## A crystal with a set effective hole mass, chosen from crystals that contain scandium

This section searches 17 crystals that contain scandium for one whose effective hole mass is 2.0 mₑ, within 0.1 mₑ. Each candidate is calculated in turn with r2SCAN in GPAW. The calculations start from structures that had been relaxed beforehand with PBEsol. The following table lists the minimum direct gap of each candidate, taken from earlier calculations.

| candidate | structure | minimum direct gap (eV) |
|---|---|---|
| ScGaN2 | R3m | 2.8 |
| ScInN2 | I-42d | 2.8 |
| ScNiSb | half-Heusler | 1.4 |
| ScAl2InO6 | P-3m1 | 3.8 |
| ScGaO3 | R3m | 2.6 |
| YScN2 | P4/mmm | 0.4 |
| ScAlGa2N4 | P-4m2 | 3.1 |
| Sc5AlN6 | Cm | 2.0 |
| YScAlN3 | P3m1 | 1.9 |
| LaScO3 | P3m1 | 4.2 |
| YScN2 | P3m1 | 2.2 |
| Y3Sc2InN6 | P2/m | 1.0 |
| Sc2AlInN4 | Pmmm | 1.3 |
| ScAlO3 | R3c | 5.4 |
| ScAl2InN4 | P3m1 | 2.1 |
| Sc2AlN3 | I-4m2 | 2.8 |
| ScGaN2 | P3m1 | 2.8 |

Since earlier results for crystals that contain scandium show a larger minimum direct gap mostly going with a larger effective hole mass, the minimum direct gap is used to guide the choice.

The first candidate is ScNiSb, and its effective hole mass comes out as 0.3 mₑ. This is below the target, and ScGaN2 (R3m) is chosen next for its larger minimum direct gap of 2.8 eV. It yields 0.8 mₑ. The result is too low. Turning to a larger minimum direct gap, the next candidate is LaScO3 (4.2 eV), which gives 2.0 mₑ. This crystal is the one that was looked for, and the search ends after three runs.